Search over 9 crystals of space group P4mm. Target maximum zone-centre phonon frequency without LO shift: 371.5 cm⁻¹ within 20.0 cm⁻¹. Each candidate is a separate PBEsol calculation in VASP.

Known mean nearest-neighbour distances from earlier calculations, listed by candidate:

\begin{tabular}{lr}
\hline
candidate & mean nearest-neighbour distance (Å) \\
\hline
ZrTiSn2O6 & 2.02 \\
CsTlICl & 3.18 \\
KNaAl2Ge2 & 2.81 \\
LiNbO3 & 1.93 \\
AlCoIrW & 2.52 \\
KNbO3 & 2.10 \\
Y2ScInN4 & 2.28 \\
NaNbO3 & 2.04 \\
Nb2CuRu & 2.65 \\
\hline
\end{tabular}

Among crystals of space group P4mm, a larger mean nearest-neighbour distance mostly goes with a lower maximum zone-centre phonon frequency without LO shift. This is known from earlier results. The search uses it to pick candidates.

First: Y2ScInN4. Result: 605.0 cm⁻¹. Too high. So the next pick has a larger mean nearest-neighbour distance. Nb2CuRu, with 2.65 Å, gives 237.2 cm⁻¹. Linear estimate: mean nearest-neighbour distance about 2.51 Å. Closest left: AlCoIrW, at 2.52 Å. Value: 358.5 cm⁻¹. This crystal fits. The search is complete after three runs.